This section describes a search for the biaxial strain in the (0001) plane that brings the density of Rh2W2C (R-3m) to 15.276 g/cm³, with a tolerance of 0.020 g/cm³. All runs use PBEsol in VASP. Runs are restricted to the settings -2.25, -1.5, -0.75 and 0 %.

The search is started at -2.25 %, where 15.578 g/cm³ is found.

The next setting is -1.5 %, since the value so far is too high and stretching a crystal usually lowers its density. The run with -1.5 % returns 15.424 g/cm³.

The last two runs are joined by a straight line, which meets the target at roughly -0.78 %. A run at -0.75 %, the nearest available setting, yields 15.279 g/cm³.

The target is thereby met within the tolerance, so no further runs are made.